### Selecting one of the crystals that contain lead by its maximum zone-centre phonon frequency without LO shift

Which of 8 crystals that contain lead has a maximum zone-centre phonon frequency without LO shift of 457.90 cm⁻¹, within 10.00 cm⁻¹? To answer this, I calculated the maximum zone-centre phonon frequency without LO shift of one candidate after another with PET-OMAD-S in UPET 0.3.1. For all candidates, the mean atomic mass is known beforehand. The values are listed below.

| candidate | structure | mean atomic mass (u) |
|---|---|---|
| TlPbBr3 | cubic perovskite | 130.3 |
| Li2Pb5 | P4/mbm | 150.0 |
| PbClF | half-Heusler | 87.2 |
| LaScPb | I4/mmm | 130.4 |
| Tl2PbSe3 | C2/m | 142.1 |
| MgPb2H6 | I4/mmm | 49.4 |
| WPbS4 | I4_1/a | 86.5 |
| SiPb3S8 | R-3m | 75.5 |

I picked the next candidate using a trend seen in earlier results for crystals that contain lead, where those with a higher mean atomic mass mostly have a lower maximum zone-centre phonon frequency without LO shift.

For the first candidate, LaScPb, the calculation gives 191.95 cm⁻¹. To raise the result, I turned to WPbS4, which has a lower mean atomic mass of 86.5 u. Its result is 462.33 cm⁻¹. The search therefore ends here, with this crystal as the one sought.